Using PBE in GPAW, we search for the pressure at which Al5AgS8 (F-43m) has a band gap of 1.511 eV, to within 0.010 eV. Calculations are available only at 0, 3, 6, 9 and 12 GPa.

A first run at 0 GPa returns 1.261 eV. At the extreme setting the first result was too low, which leaves settings on one side only. The next run, at 3 GPa, gave 1.367 eV.

The linear estimate from the last two runs places the target near 7.1 GPa. We run at 6 GPa, the closest available setting, and obtain 1.448 eV. Drawing a straight line through the last two results gives about 8.3 GPa for the target. At 9 GPa, the nearest setting available, the result is 1.507 eV. With this, the search for 1.511 eV is complete after four runs.

The following table summarizes all runs in the order in which they were carried out.

```
pressure (GPa)  band gap (eV)
0                       1.261
3                       1.367
6                       1.448
9                       1.507
```